Which of the crystals that contain aluminium has the wanted maximum zone-centre phonon frequency without LO shift?

The aim is to find, among 13 crystals that contain aluminium, a crystal whose maximum zone-centre phonon frequency without LO shift is 335 cm⁻¹ within 20 cm⁻¹. We calculate one candidate after another, using r2SCAN in the unnamed plane-wave code. For every candidate we already know the mean atomic mass, given in the following table.

| candidate | structure | mean atomic mass (u) |
|---|---|---|
| AlGa2In2As5 | I-4m2 | 77.1 |
| Al5As3P2 | R3m | 42.2 |
| CaAlAsO | P6_3mc | 39.5 |
| AlS | Pnnm | 29.5 |
| AlCu2W | P4/mmm | 84.5 |
| ScAl3 | Cu3Au type | 31.5 |
| AlGaIn2P4 | Cm | 56.3 |
| LiAlCo4Se8 | F-43m | 64.4 |
| AlGaIn2Sb4 | P-4m2 | 101.7 |
| YScAl2O6 | I-42m | 28.4 |
| GaAl3As4 | R3m | 56.3 |
| Al6Ag | R-3 | 38.5 |
| Al2Cu2SeS3 | C2 | 44.5 |

Among crystals that contain aluminium, a higher mean atomic mass has mostly gone together with a lower maximum zone-centre phonon frequency without LO shift in earlier results. This helps us decide which candidate to try.

Our first choice is Al6Ag. Its maximum zone-centre phonon frequency without LO shift is 304 cm⁻¹.

The result is below the target, so we pick a crystal with a lower mean atomic mass. ScAl3, at 31.5 u, gives 345 cm⁻¹.

With this result inside the tolerance, the search has found its crystal after two runs.